I searched 10 crystals that contain phosphorus for a band gap of 1.7 eV, allowing 0.1 eV either way, calculating one candidate at a time with revPBE in Quantum ESPRESSO. The geometries were relaxed with PBEsol in a separate step before I ran these calculations.

For all candidates the mean atomic mass was known beforehand, as listed here.

```json
[
  {"candidate": "GaAlP2", "structure": "P-4m2", "mean atomic mass (u)": 40},
  {"candidate": "Zn2PI", "structure": "R3m", "mean atomic mass (u)": 72},
  {"candidate": "AlIn3P4", "structure": "R3m", "mean atomic mass (u)": 62},
  {"candidate": "Al2GaAs2P", "structure": "P3m1", "mean atomic mass (u)": 51},
  {"candidate": "AlGa2As2P", "structure": "Pm", "mean atomic mass (u)": 58},
  {"candidate": "AlGaInAs2P", "structure": "Pm", "mean atomic mass (u)": 65},
  {"candidate": "Al2B2PN3", "structure": "P3m1", "mean atomic mass (u)": 19},
  {"candidate": "Ga2AsP", "structure": "R3m", "mean atomic mass (u)": 61},
  {"candidate": "B6PN5", "structure": "R3", "mean atomic mass (u)": 14},
  {"candidate": "In2AsP", "structure": "R3m", "mean atomic mass (u)": 84}
]
```

For crystals that contain phosphorus, the earlier data suggest a pattern: the mean atomic mass and the band gap mostly move in opposite directions. So when I needed a smaller band gap, I looked at candidates with a higher mean atomic mass.

The search began with AlGaInAs2P, which gave a band gap of 0.8 eV.

To bring the value up, I turned to a crystal with a lower mean atomic mass. That was GaAlP2, at 40 u, which gave 1.7 eV.

Since this result is within the tolerance, I stopped here. This is the crystal the search was for.